## Finding a crystal with a given Debye temperature among crystals that contain sulfur

Which of 11 crystals that contain sulfur has a Debye temperature of 189 K, within 6 K? We calculated the Debye temperature with PBEsol in VASP 6.6.1, one candidate at a time.

The table gives the mean atomic mass, known beforehand for all candidates.

```json
[
  {"candidate": "RbBiS2", "structure": "R-3m", "mean atomic mass (u)": 90},
  {"candidate": "Cs2KLa3S6", "structure": "C2/m", "mean atomic mass (u)": 76},
  {"candidate": "MgZn3Se2S2", "structure": "R3m", "mean atomic mass (u)": 55},
  {"candidate": "Mg3HgSeS3", "structure": "P3m1", "mean atomic mass (u)": 56},
  {"candidate": "LiGaS2", "structure": "I-42d", "mean atomic mass (u)": 35},
  {"candidate": "Zn4SO3", "structure": "P-43m", "mean atomic mass (u)": 43},
  {"candidate": "CdHgS2", "structure": "P-4m2", "mean atomic mass (u)": 94},
  {"candidate": "Zn2CdS3", "structure": "I-4m2", "mean atomic mass (u)": 57},
  {"candidate": "Sn4PbS5", "structure": "I4/mmm", "mean atomic mass (u)": 84},
  {"candidate": "TaAu3S4", "structure": "P-43m", "mean atomic mass (u)": 113},
  {"candidate": "Zn3HgSe2S2", "structure": "P3m1", "mean atomic mass (u)": 77}
]
```

We guided the choice by a trend seen in earlier results for crystals that contain sulfur. Those with a higher mean atomic mass mostly show a lower Debye temperature.

We began with Zn2CdS3, which gives 297 K.

The result exceeds the target. TaAu3S4, with its higher mean atomic mass of 113 u, gives 190 K.

This is the crystal that was sought.